For LaFe3Si2 (P6/mmm), the biaxial strain in the (0001) plane giving a density of 6.35 g/cm³, with a tolerance of 0.02 g/cm³, was searched for. The calculations were carried out at the rSCAN level using VASP. The accessible settings are restricted to -2.4, -1.2, 0, +1.2 and +2.4 %, and no runs are possible at any other value.

The first run, at 0 %, gave 6.52 g/cm³.

So far the result is too high. It is known that stretching a crystal usually lowers its density. Accordingly, +2.4 % is chosen as the next setting, and 6.36 g/cm³ is obtained. This lies within the tolerance, and the search is ended.